Exercise: which of 11 crystals of 5 elements has a band gap of 1.4 eV, within 0.1 eV? The band gap is calculated with r2SCAN in VASP, one candidate at a time. Each candidate's mean nearest-neighbour distance is known from earlier calculations and is shown in the table.

```
candidate	mean nearest-neighbour distance (Å)
NaIn2CuTe2Se2 (C2)	2.58
Sn2Pb2TeSeS2 (Pm)	2.84
KMgCO3F (P-6m2)	1.67
Al3GaSb2AsP (Pm)	2.47
KLaMgTeO6 (F-43m)	2.10
Sr2Pd4BiAs2P (P4mm)	2.69
BaSrScTaO6 (F-43m)	2.18
Zn3CdTeSe2S (Pmm2)	2.44
Zn3SiGe2C3S3 (P31m)	2.05
AlInCdTe2S2 (C2)	2.45
CdCu2SnTeSe3 (Ama2)	2.49
```

Among crystals of 5 elements, a larger mean nearest-neighbour distance mostly goes with a smaller band gap. This is known from earlier results, and it guides our choice. For Sr2Pd4BiAs2P, the first candidate, we get 0.0 eV. This is too low. So we pick a crystal with a smaller mean nearest-neighbour distance: Zn3CdTeSe2S, with 2.44 Å. It gives 1.4 eV. So this is the crystal we wanted. The search took two runs.